## Setting the mean nearest-neighbour distance of Ga4As3P (Amm2) by variation of biaxial strain in the (001) plane

Using PBEsol in the unnamed plane-wave code, runs on Ga4As3P (Amm2) are made at several values of biaxial strain in the (001) plane until the mean nearest-neighbour distance comes to 2.4165 Å, within 0.0030 Å. No settings other than -3, -1.5, 0, +1.5 and +3 % could be computed in this series.

Starting at -1.5 %, the calculation yielded 2.3919 Å.

Since the value so far is too low and stretching a crystal usually moves its atoms apart, the search continued with +1.5 %. This run gave 2.4182 Å. The target is thus met within the tolerance, and the search concludes.